## Adjusting the pressure to set the lattice parameter c of Au2IO3 (R-3m)

For Au2IO3 (R-3m), the question is which pressure brings the lattice parameter c to 15.5948 Å, within 0.0100 Å. Runs with PET-OMAD-S in UPET settle it. For this question the available settings are 0, 4, 8 and 12 GPa, and the answer must be drawn from among them.

We begin at 0 GPa and obtain 15.5343 Å. The first run used a setting at one end of the available range, and its value came out too low. Only the settings on one side of it therefore remain, and the next is 8 GPa, which gives 15.6880 Å. By a linear estimate from the two latest runs the target lies at about 3.1 GPa, so the next run is made at 4 GPa, the nearest setting available. It gives 15.5916 Å. This is close enough to the target, and no further run is needed.

For reference, the runs are gathered below in the sequence in which they were performed.

\begin{tabular}{lr}
\hline
pressure (GPa) & c (Å) \\
\hline
0 & 15.5343 \\
8 & 15.6880 \\
4 & 15.5916 \\
\hline
\end{tabular}